**Finding a suitable mean nearest-neighbour distance among crystals of four elements**

The aim is to find, among 9 crystals of four elements, a crystal with a mean nearest-neighbour distance of 1.93 Å, allowing 0.03 Å. Calculations with PBEsol in VASP are done for one candidate after another.

The table below lists the mean atomic mass of each candidate, which is already known.

```
candidate,structure,mean atomic mass (u)
CaTi2SnO6,Fm-3m,35
Tl2S3N2O3,Pm,58
Ga3In4AsN6,R3m,59
MgZnCd2S4,Pm,55
YGaInAs3,C2/m,83
Li2TeH2O,Pm,27
Hf2TiVO8,C222,49
VW3CN3,Cm,82
TaNb2PO10,P-4,40
```

Earlier results give a useful pointer here: among crystals of four elements, those with a higher mean atomic mass tend, in most cases, to have a larger mean nearest-neighbour distance as well.

1. For Li2TeH2O, the first candidate, the calculated mean nearest-neighbour distance is 1.58 Å.
2. This is too low, so a crystal with a higher mean atomic mass is chosen next: Hf2TiVO8, with a mean atomic mass of 49 u. It gives 1.95 Å.

Since this result falls within the tolerance, this is the crystal that was sought, found after two runs.